### Finding the biaxial strain in the (001) plane that gives SrZrAl2O6 (Imm2) the wanted mean nearest-neighbour distance

Here's the question: at which biaxial strain in the (001) plane does the mean nearest-neighbour distance of SrZrAl2O6 (Imm2) reach 1.9573 Å, to within 0.0010 Å? We answer it with rigid-ion Morse calculations in LAMMPS. Before guessing, remember that the setting can only be -0.8, 0, +0.8 and +1.6 %, because those are the runs we are able to do.

At -0.8 %, the first calculation comes out at 1.9536 Å. With the value too low, and given that stretching a crystal usually moves its atoms apart, the next setting to try is 0 %. It gives 1.9600 Å. Here the target, 1.9573 Å, is bracketed by -0.8 % and 0 %, and there is nothing available in between. Neither result is close enough. 0 % comes nearest, at 1.9600 Å. Interpolating linearly, the target would sit at roughly -0.34 %.